Selecting a crystal by density among crystals of space group P3m1

Here, 10 crystals of space group P3m1 are candidates, and the task is to find one whose density is 4.95 g/cm³, within 0.10 g/cm³. Density is calculated for each in turn with PET-OMat-S+D3(BJ) in UPET.

For every candidate, the mean atomic mass is known in advance:

| candidate | mean atomic mass (u) |
|---|---|
| Al2InN3 | 35.13 |
| Ga3InTe2Se2 | 92.14 |
| SiGe4Sn | 72.89 |
| MgCd2Te3 | 105.32 |
| ScAl2InN4 | 33.72 |
| Zn3CdTe2Se2 | 90.21 |
| ZnCdHgS3 | 79.09 |
| Bi2TeSe | 156.13 |
| W2Mo2Se5S3 | 87.55 |
| AlGaIn2Te4 | 104.59 |

For crystals of space group P3m1, earlier results indicate that the density is mostly higher where the mean atomic mass is higher, which informs the choice of candidate.

ZnCdHgS3 is the first candidate. Its density is 5.61 g/cm³. Since the result is too high, SiGe4Sn is chosen for its lower mean atomic mass (72.89 u). It gives 4.96 g/cm³. This meets the target: SiGe4Sn gives 4.96 g/cm³, after two runs.